### On locating a prescribed maximum zone-centre phonon frequency without LO shift among crystals of space group P6/mmm

A maximum zone-centre phonon frequency without LO shift of 186.79 cm⁻¹, within 20.00 cm⁻¹, is to be found among 13 crystals of space group P6/mmm. Calculations with PET-MAD-S 1.6 in UPET 0.3.1 are carried out for one candidate at a time.

From earlier calculations, the mean nearest-neighbour distance is known for each of the candidates. The table below gives these values.

\begin{tabular}{lr}
\hline
candidate & mean nearest-neighbour distance (Å) \\
\hline
TiB2 & 1.96 \\
SrCaPt10 & 2.75 \\
ScB2 & 2.05 \\
Nb4Al3 & 2.63 \\
LaIr3Pb2 & 2.83 \\
LaAg3B2 & 2.49 \\
Li4CuAsF3 & 1.99 \\
LaTiAl4 & 2.76 \\
Li2Pd & 2.51 \\
HfB2 & 2.04 \\
TaB2 & 2.00 \\
SrGa2 & 2.80 \\
ZrB2 & 2.07 \\
\hline
\end{tabular}

Among crystals of space group P6/mmm, earlier results indicate that the maximum zone-centre phonon frequency without LO shift is mostly lower where the mean nearest-neighbour distance is larger. The candidates are selected with this in mind. The calculation is first performed for ZrB2, yielding a maximum zone-centre phonon frequency without LO shift of 676.28 cm⁻¹. Since the value exceeds the target, a candidate with a larger mean nearest-neighbour distance is chosen, namely LaIr3Pb2 (2.83 Å). The calculation yields 197.64 cm⁻¹. The target of 186.79 cm⁻¹ is met within the tolerance, and the search among the crystals ends here.